### Screening crystals that contain arsenic by effective electron mass

Among 14 crystals that contain arsenic, we look for one with an effective electron mass of 0.426 mₑ, to within 0.030 mₑ. Each candidate is calculated in turn with GLLB-SC, using GPAW. The structures used here were not relaxed with the same method. They had been relaxed earlier with PBE. From earlier calculations we already know the minimum direct gap of every candidate. They are collected here.

<table>
<tr><th>candidate</th><th>structure</th><th>minimum direct gap (eV)</th></tr>
<tr><td>ScGa2BAs4</td><td>Pm</td><td>0.587</td></tr>
<tr><td>Al6SbAs5</td><td>P3m1</td><td>1.510</td></tr>
<tr><td>BaSrMg4As4</td><td>P-3m1</td><td>2.797</td></tr>
<tr><td>AlGa3As3P</td><td>Amm2</td><td>1.359</td></tr>
<tr><td>NbTl6AsSe8</td><td>P-43m</td><td>2.000</td></tr>
<tr><td>MgSiAs2</td><td>Pna2_1</td><td>2.668</td></tr>
<tr><td>Al3InAs4</td><td>P-43m</td><td>2.142</td></tr>
<tr><td>MgHfAs2</td><td>I-42d</td><td>2.711</td></tr>
<tr><td>Al3SbAs2</td><td>P3m1</td><td>1.444</td></tr>
<tr><td>Ga2AsP</td><td>R3m</td><td>1.400</td></tr>
<tr><td>AlInAsP</td><td>R3m</td><td>1.495</td></tr>
<tr><td>Ga3As2P</td><td>Cm</td><td>1.167</td></tr>
<tr><td>Al3As2PO12</td><td>C2</td><td>7.347</td></tr>
<tr><td>Au2BiAsO8</td><td>C2</td><td>2.636</td></tr>
</table>

We are guided by earlier results for crystals that contain arsenic, in which those with a larger minimum direct gap mostly show a larger effective electron mass.

For Al3As2PO12, the first candidate, the effective electron mass is 0.752 mₑ.

Too high. The next candidate, BaSrMg4As4, has a smaller minimum direct gap of 2.797 eV and gives 0.503 mₑ.

The straight line through the two most recent results meets the target at a minimum direct gap near 1.390 eV. So Ga2AsP is next, at 1.400 eV, and it gives 0.080 mₑ.

If we draw a straight line through the last two results, the target falls at a minimum direct gap of roughly 2.543 eV. The closest candidate left is Au2BiAsO8, at 2.636 eV, which yields 1.704 mₑ.

Treating the last two results as lying on a straight line, we expect the target near a minimum direct gap of 1.663 eV. We take Al6SbAs5, whose minimum direct gap of 1.510 eV is closest, and get 0.340 mₑ.

We are below the target, so we move to a larger minimum direct gap and take NbTl6AsSe8 (2.000 eV). The result is 0.454 mₑ.

So this is the crystal in question, and no further candidates need to be checked.